The task is to find, among 9 crystals of four elements, one whose Young's modulus is 80 GPa within 10 GPa. Candidates are calculated one by one with MACE-MPA-0, using MACE. Each candidate has a volume per atom known from earlier calculations. These values appear in the following table.

| candidate | structure | volume per atom (Å³) |
|---|---|---|
| Ba2SrHf3O9 | Pmm2 | 14.64 |
| NaLaTa2O6 | Fm-3m | 13.02 |
| MgAg2SiS4 | Aem2 | 22.25 |
| La3Al2FeO9 | Cmmm | 11.47 |
| LuAl2BiO6 | P4/mmm | 10.44 |
| Ca3Li3CdPb | R-3m | 28.02 |
| CuGe3TeSe3 | P4/mmm | 22.24 |
| W2Mo2Si5Ge3 | Amm2 | 14.21 |
| K2TaRuO6 | Fm-3m | 12.67 |

Previous results for crystals of four elements indicate that a larger volume per atom mostly comes with a lower Young's modulus. Candidates are chosen with this in mind.

The search starts with La3Al2FeO9. Its Young's modulus is 270 GPa.

This is too high, so a crystal with a larger volume per atom comes next: CuGe3TeSe3, with 22.24 Å³. It gives 81 GPa.

The crystal sought is therefore this one, found within the tolerance of the target after two runs.